Selecting crystals of space group P4/mmm by Young's modulus

The target is a Young's modulus of 49 GPa, within 9 GPa, among 12 crystals of space group P4/mmm. Each candidate is calculated in turn with PBEsol, using VASP.

Known values of the volume per atom from earlier calculations are collected for all candidates here.

```
candidate,volume per atom (Å³)
Cd3SnS4,20.65
CaPbTe2,32.62
Ti3Zn2W,15.28
TiVN2,8.88
InAgPt2,16.32
Li5MoP2N,12.30
Hf2NiRu,15.96
HgPbF4,15.52
Li2BrCl,18.08
CaMgSe2,23.02
Na4SeS,24.28
Ti3Ru2W,14.59
```

Earlier results for crystals of space group P4/mmm show that those with a larger volume per atom mostly have a lower Young's modulus. This guides the choice among the candidates. A first calculation, for CaMgSe2, yields 92 GPa. Since the result exceeds the target, Na4SeS follows, its volume per atom being larger at 24.28 Å³. The result is 42 GPa. This is the crystal the search was looking for, found after two runs.